Using Tersoff in LAMMPS, we vary the biaxial strain in the (0001) plane for Si9Ge5 (R3m) until its volume per atom comes to 20.64 Å³, within 0.09 Å³. Runs are possible only at the following settings: -4.5, -3, -1.5 and 0 %.

The first run, at 0 %, gives 20.91 Å³. Because stretching a crystal usually gives it more volume, a value that is too high calls for −3 % next. This run gives 19.99 Å³. A linear estimate from the last two runs puts the target near −0.9 %. We run at −1.5 %, the closest setting available, and get 20.44 Å³. The search stops without a setting that hits 20.64 Å³ within the tolerance. The results for the neighbouring settings −1.5 % and 0 % bracket the target, and −1.5 % is the closer of the two, at 20.44 Å³. A linear estimate places the target at roughly −0.9 %.

Here is the full list of runs, kept in the order in which they were made.

```
strain (%)  volume per atom (Å³)
0                          20.91
−3                         19.99
−1.5                       20.44
```